The aim is the biaxial strain in the plane normal to [111] at which the volume per atom of Au (fcc) comes to 17.70 Å³, within 0.01 Å³. The runs use r2SCAN in the unnamed code. The accessible settings are limited to 0, +0.42, +0.83, +1.25, +1.67, +2.08 and +2.5 %.

A first calculation at +2.08 % returns 17.73 Å³. It is known that stretching a crystal usually gives it more volume. The value so far is too high, so the search continues with +1.25 %, which yields 17.64 Å³. A straight line through the last two runs reaches the target at about +1.80 %. The nearest available setting, +1.67 %, gives 17.69 Å³. At +1.67 %, the value of 17.69 Å³ meets the target of 17.70 Å³. The search took three runs.